## Finding a crystal with a given effective electron mass among crystals that contain scandium

Among 12 crystals that contain scandium, which one has an effective electron mass of 1.0 mₑ, within 0.1 mₑ? Calculations with PBE in CP2K 2026.2 check one candidate at a time.

We already have the band gap of each candidate from earlier calculations. They are listed below.

| candidate | band gap (eV) |
|---|---|
| Sc2HfPbO6 (P4/mmm) | 0.8 |
| Sc5AlN6 (R3) | 0.8 |
| Sc3GaIn2N6 (Cm) | 1.6 |
| ScAl3O6 (Pm) | 3.0 |
| LuScAl2O6 (Pmma) | 3.7 |
| Y3Sc2Al6InN12 (P31m) | 2.0 |
| ScAlIn2N4 (Cmmm) | 0.8 |
| YScAl2N4 (Pmm2) | 0.8 |
| Sc2TaNbO8 (Immm) | 2.1 |
| YSc2Al2InN6 (P1) | 2.4 |
| LuScTa2O8 (Imm2) | 3.1 |
| LaScIn2O6 (P-6m2) | 1.2 |

For crystals that contain scandium, those with a larger band gap mostly have a larger effective electron mass. This guides the choice.

The calculation for YScAl2N4 comes first. It gives an effective electron mass of 0.4 mₑ. The value is too low. A larger band gap should help, so we try Sc2TaNbO8 (2.1 eV). It gives 1.0 mₑ. The result meets 1.0 mₑ. This is the crystal we sought, found after two runs.